We want to know the biaxial strain in the (0001) plane for which the volume per atom of TiZnO3 (R-3) comes to 10.13 Å³ within 0.02 Å³. Calculations with SG4, carried out in VASP, will tell us. The calculations in this exercise can only be run at the following settings: -1.2, 0, +1.2 and +2.4 %.

As a starting point we take 0 %, and the result is 10.27 Å³. Our current result is too high, and we know that stretching a crystal usually gives it more volume. This tells us which side of the range to search, and the next run, with −1.2 %, gives 10.14 Å³. That is close enough to the target of 10.13 Å³, and the search stops after two runs.